## Screening crystals of space group P3m1 for a target maximum zone-centre phonon frequency without LO shift

The question is which of 11 crystals of space group P3m1 has a maximum zone-centre phonon frequency without LO shift of 416.93 cm⁻¹, within 10.00 cm⁻¹. The maximum zone-centre phonon frequency without LO shift is calculated one candidate at a time with r2SCAN in GPAW 26.7.0.

For each candidate, the volume per atom is already available from earlier calculations. These values are collected in the following table.

```
candidate,volume per atom (Å³)
Zn2TeSe,25.40
Hg3TeS2,29.27
ZnCdHgS3,23.59
SiGe,21.48
GeC,11.95
Si3Sn,23.50
AlIn2SbAs2,28.64
Pb2SeS,29.11
MgSiSb2,30.65
SiGe3,22.14
Zn3HgSeS3,21.69
```

The choice of candidates follows a trend seen in earlier results for crystals of space group P3m1. In these, a larger volume per atom usually comes with a lower maximum zone-centre phonon frequency without LO shift. The search begins with Zn2TeSe, which gives a maximum zone-centre phonon frequency without LO shift of 209.56 cm⁻¹. Too low, so we move to a smaller volume per atom. The candidate is SiGe, at 21.48 Å³. The calculation yields 417.42 cm⁻¹. The tolerance is met by this crystal. The search took two runs in total.